PBEsol calculations in the unnamed code locate the strain along [001] under uniaxial stress that gives LaMnGe (P4/nmm) a magnetocrystalline anisotropy per volume of 1.76 MJ/m³, within 0.01 MJ/m³. The setup permits calculations at -2, -1, 0, +1 and +2 % and at no other settings.

At -2 %, the first run yields 1.85 MJ/m³. The search opens at the extreme end of the range, and the result there is too high. That leaves settings on one side only. We run 0 % next and obtain 1.69 MJ/m³. A linear estimate from the last two results points to roughly -0.9 %, so the next run goes to -1 %, the closest available setting, and returns 1.77 MJ/m³. This lies within the tolerance around the target of 1.76 MJ/m³, so the search stops after three runs.